For Li2Te (antifluorite), the strain along [001] under uniaxial stress required for a mean nearest-neighbour distance of 2.840 Å within 0.001 Å is located by successive rSCAN runs in GPAW 26.7.0. Calculations are available only at the following settings: 0, +0.75, +1.5 and +2.25 %.

The search starts at 0 %, giving 2.828 Å.

The current value is too low. Since stretching a crystal usually moves its atoms apart, the next run uses +1.5 % and gives 2.836 Å.

Taking the last two results as linear gives about +2.25 % for the target. The nearest available setting is +2.25 %, with 2.840 Å.

This lies within the tolerance, and the search ends.

The following table gives each run described above, in the order in which it was made.

```
strain (%)  mean nearest-neighbour distance (Å)
0                                         2.828
1.5                                       2.836
2.25                                      2.840
```